For BP (zinc blende), the biaxial strain in the (111) plane is varied until the mean nearest-neighbour distance is 1.9352 Å within 0.0030 Å. Each run is an SOGGA calculation in VASP. Runs are possible only at -3.6, -2.4, -1.2 and 0 %.

Run one is at 0 % and gives 1.9529 Å.

Stretching a crystal usually moves its atoms apart. With the current value too high, that points to -2.4 %, which gives 1.9184 Å.

The last two runs give a linear estimate of about -1.2 %. Nearest available: -1.2 %, with 1.9354 Å.

Close enough to 1.9352 Å, and the search stops here.